## Screening films with (110) faces for electron affinity

To find which of 8 films with (110) faces has an electron affinity of 3.4 eV within 0.1 eV, candidates are calculated singly with rev-vdW-DF2 in VASP. The table lists the mean nearest-neighbour distance of each candidate from earlier calculations.

```
candidate       crystal structure                     film  mean nearest-neighbour distance (Å)
MgSn2PbS4(110)                  –  12 Å, Mg at the surface                                2.610
GePb2Se3(110)                   –  13 Å, Ge at the surface                                2.824
SnSe(110)               rock salt                    8.4 Å                                2.795
PbSe(110)                       –  13 Å, Pb at the surface                                2.909
PbSnS2(110)                     –  12 Å, Pb at the surface                                2.682
SnPb2Se3(110)                   –  13 Å, Sn at the surface                                2.881
GaSb(110)             zinc blende                   10.8 Å                                2.665
CdPb2Se3(110)                   –  13 Å, Cd at the surface                                2.820
```

Among films with (110) faces, a larger mean nearest-neighbour distance has mostly gone with a larger electron affinity in earlier results. The search uses this to pick the next candidate. A first calculation for GaSb(110) yields 4.3 eV. Since the value is above the target, MgSn2PbS4(110) is chosen for its smaller mean nearest-neighbour distance of 2.610 Å. Its result is 3.4 eV. This is the crystal sought. The search took two runs.